### Locating a crystal with a given ionisation energy among films that contain nitrogen

Among 8 films that contain nitrogen, we look for one with an ionisation energy of 4.96 eV, within 0.04 eV. Each candidate is calculated in turn, using PBEsol+D3(BJ) in VASP. The crystal structures had been relaxed beforehand with a different method, PBEsol.

From earlier calculations, the candidates have these values of band gap:

| candidate | crystal structure | film | band gap (eV) |
|---|---|---|---|
| ZnSiN2(11-20) | P3m1 | 7.6 Å | 1.090 |
| AlBN2(11-20) | P3m1 | 5.7 Å | 2.340 |
| MgGeN2(100) | Pna2_1 | 13.7 Å | 1.440 |
| AlGaAsN(11-20) | P3m1 | 10.6 Å | 0.298 |
| Si2GeN4(001) | P2_1/m | 13.6 Å | 3.121 |
| In2AsN(11-20) | P3m1 | 7.7 Å | 0.383 |
| Si3N4(0001) | P6_3/m | 7.3 Å | 1.860 |
| AlN(10-10) | wurtzite | 8.1 Å | 2.541 |

Earlier results for films that contain nitrogen show that those with a larger band gap mostly have a higher ionisation energy. This guides the choice of the next candidate.

For the first candidate, AlBN2(11-20), the calculation gives 5.13 eV. That is too high, so next we take a crystal with a smaller band gap: Si3N4(0001), whose band gap is 1.860 eV. It gives 5.83 eV. This is a step in the wrong direction: Si3N4(0001) departs from the target despite the rule of thumb. So the band gap does not decide everything, and we carry on. To bring the value down, we pick In2AsN(11-20), whose band gap of 0.383 eV is smaller. This yields 4.93 eV. The search is therefore over: this crystal meets the requirement.